Matching the pressure of ZrSe2 (CdI2 type) to a goal through the isotropic strain

The question here is at which isotropic strain the pressure of ZrSe2 (CdI2 type) reaches 3.5 GPa, within 0.6 GPa. We answer it with PBEsol calculations in the unnamed code. The available settings are limited to -3.65, -2.11, -1.31, +1.22, +1.47 and +4.22 %.

Our first try is at +1.22 %, which gives -1.6 GPa. Our current value is too low, and compressing the lattice raises the pressure. The search therefore moves to -2.11 %, which gives 3.6 GPa. This is close enough to the target, and no further runs are needed.